Using AM05 in VASP 6.6.1, I looked for the pressure that brings the density of Al4C3 (R-3m) to 3.172 g/cm³, to within 0.010 g/cm³. Keep in mind that we can run it at 0, 4, 8, 12 and 16 GPa, and at no other setting.

At 0 GPa, the first calculation gave 2.978 g/cm³. Up to now the value is too low. It is known that pressure raises the density. Following that, the search moves on to 4 GPa, where the result is 3.047 g/cm³. A straight line through the last two runs reaches the target at about 11.2 GPa. The nearest setting available is 12 GPa, which gave 3.174 g/cm³. This result is close enough to 3.172 g/cm³, so no further runs are needed. The search took three runs in total.